Using UPET 0.3.1 and PET-MAD-S 1.6, a series of runs was performed on SrLuAl4Ge4 (P2/m) to locate the biaxial strain in the (001) plane at which its volume per atom equals 22.139 Å³ within 0.030 Å³. Only the following settings can be computed: 0, +0.8, +1.6 and +2.4 %.

The value obtained at 0 %, the starting point, is 21.462 Å³. So far the value is too low. It is known that stretching a crystal usually gives it more volume. The search therefore continues with +1.6 %, and the result is 21.921 Å³. A straight line through the last two runs reaches the target at about +2.36 %. The nearest available setting, +2.4 %, gives 22.151 Å³. This result is close enough to the target, within the stated tolerance, and the search ends at this point.

The following table gives all runs described above, in the order in which they were made.

| strain (%) | volume per atom (Å³) |
|---|---|
| 0 | 21.462 |
| 1.6 | 21.921 |
| 2.4 | 22.151 |